At which biaxial strain in the (0001) plane does the longitudinal speed of sound of NaYSe2 (R-3m) come to 4.157 km/s, within 0.010 km/s? Calculations with PBEsol, run in Quantum ESPRESSO, are used to find out. Calculations are available only at -2.4, -1.6, -0.8 and 0 %.

Starting at 0 %, the result is 4.136 km/s.

A value below the target from the first run, taken at an end of the range, leaves only one direction open. Next in that direction is -1.6 %, with a result of 4.231 km/s.

Between -1.6 % and 0 % the value must pass the target. At -0.8 %, in between, the result is 4.184 km/s.

The search stops here with no setting inside the tolerance. Between the neighbouring settings -0.8 % and 0 % the result passes 4.157 km/s, and a straight line through the two results reaches it at roughly -0.35 %. The closest actual result is that of 0 %, 4.136 km/s.